### Crystals that contain iron screened for a wanted formation energy

The aim was to find, among 9 crystals that contain iron, a crystal with a formation energy of -1.06 eV/atom within 0.04 eV/atom. Calculations used LDA in the unnamed code, one candidate after another. Below, the candidates are listed with their known mean atomic mass.

| candidate | mean atomic mass (u) |
|---|---|
| LaFeAsS (P4/nmm) | 75 |
| FeIr (R-3m) | 124 |
| Fe3CoB2 (Fmm2) | 41 |
| Fe3ReGe8 (C222) | 78 |
| Fe3CoNiPt (P3m1) | 80 |
| Fe2NiPt (Cmmm) | 91 |
| FeCu3Se4 (P-43m) | 70 |
| FeO (I-4m2) | 36 |
| Fe3OsB8 (Amm2) | 37 |

The choice of candidates followed a trend from earlier results for crystals that contain iron. In these, the mean atomic mass and the formation energy mostly rise together.

For FeIr, the first candidate, the formation energy is -0.05 eV/atom. The value is too high. The next candidate, FeCu3Se4, has a lower mean atomic mass of 70 u and gives -0.18 eV/atom. The result exceeds the target. FeO, with its lower mean atomic mass of 36 u, gives -1.06 eV/atom. This crystal meets the target of -1.06 eV/atom, and the search ends.